## Screen of crystals that contain tin by density

This section looks for a crystal among 15 crystals that contain tin whose density is 7.47 g/cm³, within 0.30 g/cm³. Candidates are calculated one after another with PBEsol in VASP.

The following table lists the known mean atomic mass of each candidate.

```
candidate             mean atomic mass (u)
CuAgAu3Sn3 (P3m1)                      140
Sn3PbO8 (Cmmm)                          58
Si4Ge5Sn (Imm2)                         59
Pd4GeSn (P-6m2)                        103
CdSn2Pb3TeSe5 (Cmmm)                   124
Cd2SnTeSe2 (Imm2)                      105
ZrNi2Sn (Heusler)                       82
SiGe2Sn3N8 (Pm)                         46
SiGe3Sn3C (P3m1)                        77
Ti2SnO6 (C2)                            34
Si4Ge7Sn (P3m1)                         62
Sn3TeSeS (P3m1)                         99
Zn3SnTe4 (Pm-3m)                       103
Cs2SnPbBr3Cl3 (Pmmm)                    94
Sr3Ti2SnO9 (Cmmm)                       41
```

Guided by earlier results for crystals that contain tin, the search assumes that a higher mean atomic mass mostly means a higher density.

A first calculation for Zn3SnTe4 yields a density of 6.91 g/cm³.

That is too low, so a crystal with a higher mean atomic mass comes next: CdSn2Pb3TeSe5, with 124 u. It gives 7.49 g/cm³.

The search ends here, since this crystal meets the target of 7.47 g/cm³.